Which biaxial strain in the (001) plane gives Mo4SeS7 (Cm) the band gap we want?

The task is to find the biaxial strain in the (001) plane at which Mo4SeS7 (Cm) has a band gap of 0.727 eV, within 0.005 eV, using LDA calculations in GPAW. Before these calculations, the crystal structures had been relaxed with PBE+D3(BJ). Runs are possible at 0, +0.75, +1.5 and +2.25 %, and at no other settings.

The search opens at 0 %, with a result of 0.687 eV. With the first run at a limit of the range and its value too low, the remaining candidates all lie on one side. Trying +1.5 % next gives 0.762 eV. By a linear estimate from the last two runs, the target lies near +0.80 %. The run at +0.75 %, the nearest setting available, gives 0.727 eV. That is within the tolerance, so the search ends after three runs.